**Locating a crystal with a chosen refractive index at 589 nm with excitons among crystals that contain oxygen**

This protocol describes a search through 16 crystals that contain oxygen for a refractive index at 589 nm with excitons of 1.939, within 0.030. The candidates are calculated one by one with VASP 6.6.1 at the G0W0+BSE level. We took the crystal structures from an earlier relaxation with PBEsol.

Before the search, the mean atomic mass of each candidate is available. The values are these:

| candidate | mean atomic mass (u) |
|---|---|
| Ca2MgO3 (Immm) | 25.41 |
| Y2O3 (P-3m1) | 45.16 |
| LiGaO2 (R-3m) | 27.17 |
| TiSi3O8 (Cmmm) | 21.68 |
| Na2GaH4ClO4 (P4/nmm) | 18.27 |
| Li3AlGa2O6 (C2/m) | 23.60 |
| ZnO (rock salt) | 40.69 |
| Zn2GeO4 (spinel) | 38.20 |
| Na2AlH4ClO4 (P4/nmm) | 14.70 |
| Na2BH4ClO4 (P4/nmm) | 13.36 |
| Zr2HfTiO8 (C222) | 44.73 |
| MgZnAl2Ga2O8 (Imm2) | 29.36 |
| Ba2ZrTiO6 (Fm-3m) | 50.97 |
| Si3GeO8 (Cmmm) | 23.74 |
| Mg2GeO4 (spinel) | 26.46 |
| Ba2HfTiO6 (Fm-3m) | 59.70 |

For crystals that contain oxygen, earlier results indicate that the refractive index at 589 nm with excitons is mostly higher when the mean atomic mass is higher. The next candidate is chosen with this in mind. The first calculation, for Na2AlH4ClO4, gives 1.564. That is too low, so a crystal with a higher mean atomic mass is next: Zn2GeO4, with a mean atomic mass of 38.20 u. It gives 1.953. The search is complete: this is the crystal we were after, found after two runs.